For NaCuB2Te4 (I422), the pressure is sought at which the lattice parameter a equals 7.415 Å, within 0.020 Å. Calculations with PBEsol, carried out in VASP, provide the answer. The available settings are restricted to 0, 2, 4 and 8 GPa, and no intermediate values can be computed.

Starting at 0 GPa, one obtains 7.556 Å.

At this stage the result is too high. It is known that pressure usually shortens the lattice parameters, and the search therefore moves to 2 GPa, where the value is 7.428 Å. It agrees with the target of 7.415 Å within the tolerance, which concludes the search.